Finding the biaxial strain in the (11-20) plane at which TiO2 (P3_221) reaches a target density

At which biaxial strain in the (11-20) plane does the density of TiO2 (P3_221) reach 2.30 g/cm³, within 0.01 g/cm³? This question is answered by calculations with PET-OMAD-S in UPET 0.3.1. Runs are available at -2.4, -1.2, 0, +1.2 and +2.4 % and at no other settings.

At 0 %, the calculation yields 2.26 g/cm³. It is known that stretching a crystal usually lowers its density. With the present value too low, the search therefore continues with -1.2 %, and the result is 2.30 g/cm³. This result lies within the tolerance of the target, and the search ends here.